## Finding the right ionisation energy among films with (110) faces

We have 15 films with (110) faces to choose from. We want one with an ionisation energy of 6.645 eV, give or take 0.100 eV. Each candidate is calculated in turn with PBE in CP2K 2026.2. Here is the mean nearest-neighbour distance of each candidate, as found in earlier calculations.

| candidate | crystal structure | film | mean nearest-neighbour distance (Å) |
|---|---|---|---|
| Ge2N2O(110) | – | 9 Å, N at the surface | 1.7879 |
| CaO(110) | rock salt | 13.7 Å | 2.3324 |
| Cs2PbCl6(110) | Fm-3m | 15.3 Å | 2.8296 |
| AlCuS2(110) | I-42d | 9.4 Å | 2.2470 |
| Si4GeC(110) | P-1 | 13.8 Å | 2.0221 |
| TaAlO4(110) | C2/m | 3.6 Å | 1.8467 |
| TiO2(110) | I4_1/amd | 9.3 Å | 1.8749 |
| LiAgCl2(110) | – | 7 Å, Ag at the surface | 2.5419 |
| AgGaS2(110) | I-42d | 10.2 Å | 2.3360 |
| BaS(110) | rock salt | 20.2 Å | 3.1595 |
| GePb(110) | zinc blende | 4.6 Å | 2.7880 |
| InP(110) | – | 8 Å, P at the surface | 2.5457 |
| Ta2O5(110) | Cmmm | 11.0 Å | 1.8973 |
| SiGeO4(110) | I4_1md | 4.3 Å | 1.7562 |
| GaIn2N3(110) | – | 11 Å, Ga at the surface | 2.0590 |

Among films with (110) faces, a larger mean nearest-neighbour distance mostly goes with a lower ionisation energy, according to earlier results. That helps us pick the next candidate. The first candidate is AlCuS2(110). Its ionisation energy comes out as 5.473 eV. That is too low. So next we pick a crystal with a smaller mean nearest-neighbour distance: Ta2O5(110), at 1.8973 Å. It gives 6.484 eV. Draw a straight line through the last two results. It reaches the target near a mean nearest-neighbour distance of 1.8416 Å. The closest remaining candidate is TaAlO4(110) (1.8467 Å), and it gives 7.318 eV. This is too high, so we go to a crystal with a larger mean nearest-neighbour distance. That is TiO2(110), with 1.8749 Å. Its result is 6.680 eV. The calculation for TiO2(110) gives 6.680 eV, which meets the target. The search took four runs.